Target band gap 2.38 eV, tolerance 0.10 eV, among 11 crystals of space group Cmm2. Calculations one candidate at a time, HSE06@PBE in GPAW 26.7.0. Before these calculations, each structure was relaxed with r2SCAN.

Listed below, the mean atomic mass of every candidate, known beforehand.

| candidate | mean atomic mass (u) |
|---|---|
| Zn2BeCdTe2Se2 | 83.2 |
| ZrGeSn2O8 | 44.1 |
| WMoO6 | 47.0 |
| Si2GeSnO8 | 31.3 |
| Hf2SiGeO8 | 48.8 |
| Mg3Be3Cd2S8 | 36.3 |
| TaAu3Te2S2 | 136.4 |
| Zn3CdTe2S2 | 78.5 |
| Hf2TaIrO8 | 71.5 |
| Zn3CdTe2Se2 | 90.2 |
| Mg3CdTe2S2 | 63.1 |

The choice of candidate relies on earlier results for crystals of space group Cmm2, in which a higher mean atomic mass mostly came with a smaller band gap.

1. Run 1: Zn3CdTe2Se2. Result 1.55 eV.
2. Being below the target, this result points to a crystal with a lower mean atomic mass. Hf2TaIrO8, whose mean atomic mass is 71.5 u, gives 2.44 eV.

This crystal meets the target within tolerance, found after two runs. End of search.